To find out which pressure brought the lattice parameter a of MgSn5O6 (P4mm) to 3.8518 Å (within 0.0030 Å), I did a series of calculations in VASP 6.6.1 with rev-vdW-DF2. The set of settings open to calculation was 0, 1.5, 3, 4.5 and 6 GPa, and nothing else.

At 0 GPa, the first result was 3.8652 Å. The result so far was too high, and pressure usually shortens the lattice parameters. That pointed to 3 GPa as the next setting, which gave 3.8379 Å.

From a linear estimate based on the last two runs, the target lay at about 1.5 GPa. I used 1.5 GPa, the nearest setting available, and got 3.8508 Å. That was within the tolerance of the target, so the search stopped there.